### Finding the share of Sn replaced by Pd that gives AuSn (NiAs type) a chosen density of states near the Fermi level

The aim is to find the share of Sn replaced by Pd at which AuSn (NiAs type) has a density of states near the Fermi level of 0.422 states/eV per atom, within 0.010 states/eV per atom. The runs were made with PBEsol in GPAW. All structures used here had first been relaxed with r2SCAN. Calculations can be run only at the settings 0, 6.25, 12.5 and 25 %, so the answer has to be taken from among these values.

The result of the first run, at 0 %, is 0.339 states/eV per atom. A result below the target from the first run, made at an extreme setting, leaves only one side of the range to explore. The search therefore moves to 12.5 %, where the value is 0.395 states/eV per atom.

That step was in the right direction but too small, and the next run is at 25 %. It yields 0.456 states/eV per atom. The target of 0.422 states/eV per atom falls between the results for 12.5 % and 25 %, which are adjacent settings, and neither result is close enough. Of the two, 12.5 % comes nearest with 0.395 states/eV per atom. Interpolating linearly, the target would be met at roughly 18.0 %.